For Sr2H2BrCl (P4mm), the pressure is sought at which the lattice parameter a equals 3.9543 Å within a tolerance of 0.0100 Å. The lattice parameter a is calculated with PBEsol using Quantum ESPRESSO. Calculations are available only at 0, 4, 8, 12 and 16 GPa.

The search begins at 16 GPa, where the result is 3.8621 Å.

The value obtained so far is too low. Since pressure usually shortens the lattice parameters, the next setting is 8 GPa, which gives 3.9578 Å.

The result meets the target of 3.9543 Å within the tolerance, so the search stops after two runs.